**Searching niobium-doped crystals for a given maximum gap near the Fermi level**

Task: among 10 niobium-doped crystals, identify one whose maximum gap near the Fermi level is 0.58 eV to within 0.01 eV. The maximum gap near the Fermi level is obtained with rev-vdW-DF2 calculations in VASP, one crystal at a time.

For reference, earlier calculations provide the distance to the site's neighbours of every candidate:

```
candidate  crystal structure                                                                defect  mean distance to neighbours (Å)
WTeSe                  P-6m2  Nb-doped, −0.5% biaxial strain in the (0001) plane, cell of 24 atoms                           2.7712
W2TeSe3                 P3m1                                            Nb-doped, cell of 24 atoms                           2.5883
WMoTe4                 P-6m2                                            Nb-doped, cell of 24 atoms                           2.7857
MoTeSe                 P-6m2                                            Nb-doped, cell of 24 atoms                           2.5970
WMoTe2Se2              P-6m2                                            Nb-doped, cell of 24 atoms                           2.6025
WMoS4                  P-6m2                                            Nb-doped, cell of 24 atoms                           2.4399
WMoSeS3                 P3m1                                            Nb-doped, cell of 24 atoms                           2.4537
MoSe2               P6_3/mmc  Nb-doped, +3.6% biaxial strain in the (0001) plane, cell of 24 atoms                           2.5910
WMo3Se8                 Pmm2                                            Nb-doped, cell of 24 atoms                           2.5713
WMoSe4                 P-3m1                                            Nb-doped, cell of 36 atoms                           2.5794
```

In earlier results for niobium-doped crystals, the distance to the site's neighbours and maximum gap near the Fermi level mostly move in opposite directions, a larger distance to the site's neighbours going with a smaller maximum gap near the Fermi level. This shapes the choice.

1. First, Nb-doped WMoTe4: 0.51 eV.
2. The result is too low, so a crystal with a smaller distance to the site's neighbours comes next: Nb-doped WTeSe, with a distance to the site's neighbours of 2.7712 Å. It gives 0.47 eV.
3. Nb-doped WTeSe does not follow the rule of thumb: its result lies further from the target. Other factors besides the distance to the site's neighbours matter, and we continue. Since the value falls short of the target, we choose a smaller distance to the site's neighbours: Nb-doped WMoTe2Se2 (2.6025 Å), which gives 0.41 eV.
4. For Nb-doped WMoTe2Se2 the value moved the wrong way, so the distance to the site's neighbours is clearly not the only factor. The search carries on. Since the value falls short of the target, we choose a smaller distance to the site's neighbours: Nb-doped WMoSeS3 (2.4537 Å), which gives 0.58 eV.

This crystal therefore meets the requirement, which ends the search.